The question is at which pressure the maximum zone-centre phonon frequency without LO shift of MgZn2O3 (R3) reaches 623.9 cm⁻¹, to within 5.0 cm⁻¹. We answer it by calculation with PBEsol in VASP. The calculations are limited to a fixed set of settings, namely 0, 5, 10 and 15 GPa, and no values in between are available.

At 0 GPa, the starting point, the result is 552.8 cm⁻¹. The first run used a setting at one end of the available range, and its value came out too low. Only settings on one side remain, so the next run uses 5 GPa. It gives 588.4 cm⁻¹. A straight line through the last two runs reaches the target at about 10.0 GPa. The nearest available setting is 10 GPa, and it gives 621.1 cm⁻¹. The result is close enough to the target of 623.9 cm⁻¹, and no further runs are needed.